Which of the crystals of two elements has the wanted degree of spin polarisation near the Fermi level

I search 12 crystals of two elements for a degree of spin polarisation near the Fermi level of 54.66 %, within 2.00 %. Each candidate gets its own LDA calculation in PySCF. These values use structures that I first relax with PBE. I start from the known mean atomic mass of the candidates, listed here.

| candidate | mean atomic mass (u) |
|---|---|
| TmSb (rock salt) | 145.3 |
| PrN (rock salt) | 77.5 |
| NdSe (rock salt) | 111.6 |
| TmN (rock salt) | 91.5 |
| LaCo5 (P6/mmm) | 72.3 |
| TbTe (WC type) | 143.3 |
| FeSi (P6_3/mmc) | 42.0 |
| CoRu (CsCl type) | 80.0 |
| MnGa (P4/mmm) | 62.3 |
| FeSi (zinc blende) | 42.0 |
| GdCo5 (P6/mmm) | 75.3 |
| ErSb (rock salt) | 144.5 |

For crystals of two elements, earlier results show the mean atomic mass and the degree of spin polarisation near the Fermi level mostly rising together. I use this to pick the next candidate.

The first candidate is NdSe, with a degree of spin polarisation near the Fermi level of 92.46 %. Too high, so I move to a lower mean atomic mass. FeSi (P6_3/mmc) has 42.0 u and comes out at 54.35 %. It falls within the tolerance, so this crystal is the one, found after two runs.